This workflow looks for the biaxial strain in the (001) plane that brings the minimum direct gap of K2LiVS4 (Fddd) to 1.82 eV, with a tolerance of 0.01 eV. The calculations use PBEsol+U in VASP 6.6.1. Before these calculations, the structures had been relaxed with a different method, PBEsol. Calculations are possible at -2, -1, 0, +1 and +2 %. Settings in between these values are not covered.

The search starts at 0 %, where the result is 1.78 eV. The value is too low. Since one run alone does not tell which direction raises it, a second run follows at -2 %, giving 1.69 eV. The last two results define a straight line that reaches the target at about +0.9 %. Since the closest setting available is +1 %, the next run uses it and gives 1.82 eV. That is close enough to the target of 1.82 eV, and the search stops after three runs.

Here is the complete set of runs from this workflow, arranged by the order of execution.

```
strain (%)  minimum direct gap (eV)
0                              1.78
-2                             1.69
1                              1.82
```